### The pressure at which Ti (hcp) reaches a given c-axis Drude plasma energy

This part of the data set asks at which pressure the c-axis Drude plasma energy of Ti (hcp) reaches 4.098 eV, within 0.020 eV. The answer comes from calculations with PBEsol in the unnamed plane-wave code. Within this data set, results can only be looked up at 0, 3, 6, 9 and 12 GPa.

Starting at 0 GPa, the calculation gives 4.005 eV. The first run used a setting at one end of the available range, and its value came out too low. Only settings on one side of it remain, so the next run uses 6 GPa. It gives 4.198 eV. The last two runs define a straight line that meets the target at about 2.9 GPa. The nearest setting available is 3 GPa, where the calculation gives 4.108 eV. This meets the target of 4.098 eV within the tolerance. The search took three runs in total.